This search looks for the biaxial strain in the (100) plane that brings the density of TiNbO4 (Pmn2_1) to 5.02 g/cm³, within 0.02 g/cm³, using PBEsol in VASP. The settings open to us are limited to -2.4, -1.2, 0, +1.2 and +2.4 %.

Starting at 0 %: 5.15 g/cm³. Next run: +1.2 %, chosen because the value is too high and stretching a crystal usually lowers its density. It gives 5.07 g/cm³. The last two runs give a linear estimate of about +2.0 %. Nearest available: +2.4 %, with 4.99 g/cm³. The target of 5.02 g/cm³ is bracketed by +1.2 % and +2.4 %, adjacent settings whose results both fall outside the tolerance. The nearer one is +2.4 % (4.99 g/cm³). By straight-line interpolation the target would be reached at about +2.0 %.